Take CoCuPd (P-3m1). We change its biaxial strain in the (0001) plane until the density is 10.074 g/cm³, within 0.020 g/cm³. The calculations are PBEsol, done in Quantum ESPRESSO. There are runs at -1.5, -0.75, 0, +0.75 and +1.5 %. Those are the only settings we can use.

At −1.5 %, the first run gives 10.468 g/cm³. The value came out too high. What we know is that stretching a crystal usually lowers its density. So 0 % is the sensible next step. It gives 10.275 g/cm³. A linear estimate from the last two points puts the target near +1.56 %. We run at +1.5 %, the closest available setting. That gives 10.087 g/cm³. That is close enough to the target. The search took three runs.